Target for Ti2Si3Ge (C222): mean nearest-neighbour distance of 2.5473 Å, tolerance 0.0008 Å. The setting varied is shear strain between [010] and [001]. Calculations use r2SCAN in VASP. The available settings are 0, +1.8, +3.6 and +5.4 %, and no others can be run.

Run 1: 0 %, result 2.5527 Å. Too high on the first run, which already used an extreme setting. The search can only continue on the opposite side. +1.8 % gives 2.5473 Å. This is within tolerance of the target, so the search ends.